Which of 12 crystals that contain mercury has a density of states near the Fermi level of 0.924 states/eV per atom, within 0.030 states/eV per atom? The density of states near the Fermi level is calculated with PBEsol in VASP, one candidate at a time.

Earlier calculations give the mean nearest-neighbour distance for every candidate, as shown in the following table.

```
candidate	structure	mean nearest-neighbour distance (Å)
SrHg	Cmcm	3.268
LaGaHg	P-6m2	2.907
CdHg3	I4/mmm	3.150
Ga5Hg	P-6m2	2.941
MnHgSeS	R3m	2.566
CaHgGeSb2	P-6m2	2.811
Hg2GeSnSb3P	P1	2.546
Hg4TeSe2S	P4/mmm	2.726
LiHg2Bi	Heusler	3.134
ZnHgTeSe	Amm2	2.597
Ca4Li2CdHg	R-3m	3.251
BaHg2P2	I4/mmm	2.709
```

Since earlier results for crystals that contain mercury mostly pair a larger mean nearest-neighbour distance with a higher density of states near the Fermi level, the candidates are chosen accordingly. The search begins with Hg2GeSnSb3P. Its density of states near the Fermi level is 0.059 states/eV per atom. This lies below the target. With its larger mean nearest-neighbour distance of 3.268 Å, SrHg is calculated next and gives 0.936 states/eV per atom. The crystal matches the target value 0.924 states/eV per atom within the tolerance, which ends the search.